We look for a crystal among 14 films that contain oxygen with a work function of 5.970 eV. A result within 0.100 eV counts. Each candidate is calculated on its own with r2SCAN in the unnamed plane-wave code.

For each candidate, the mean nearest-neighbour distance is already known from earlier calculations. The table shows these values.

```
candidate,crystal structure,film,mean nearest-neighbour distance (Å)
Sr2Ca2BiSbO(100),I4mm,7.1 Å,2.7375
Ba2LuCu3O6(101),P4/mmm,3.6 Å,1.9949
WO3(11-20),P6/mmm,5.0 Å,1.8069
NbSbO2(110),–,"8 Å, Sb at the surface",2.0571
HfNbO4(001),I4_1/a,7.8 Å,1.9588
Zr13Ti2O10(10-11),–,"12 Å, Ti at the surface",2.1683
ScWO4(010),Cmmm,13.9 Å,1.9657
Sr2CoCu2S2O2(100),I4/mmm,5.7 Å,2.2244
Ba4Sr8As6O3(100),–,"7 Å, Ba at the surface",2.7494
Ba2Cu3O5(100),Cmmm,4.0 Å,2.0065
IrO2(110),rutile,6.4 Å,1.9465
CaCu2O3(100),Pmmn,6.1 Å,1.9128
Sc6In2O(111),Fm-3m,15.4 Å,2.4296
Ca2CuO3(100),Immm,9.7 Å,2.0114
```

Among films that contain oxygen, a larger mean nearest-neighbour distance mostly goes with a smaller work function. This is known from earlier results. It guided my choice.

1. The first candidate is Sr2Ca2BiSbO(100). Its work function comes out as 3.317 eV.
2. The value is too low, so the next crystal needs a smaller mean nearest-neighbour distance. We try IrO2(110) (1.9465 Å) and get 5.993 eV.

It meets the target within the tolerance. The search needed two runs to find this crystal.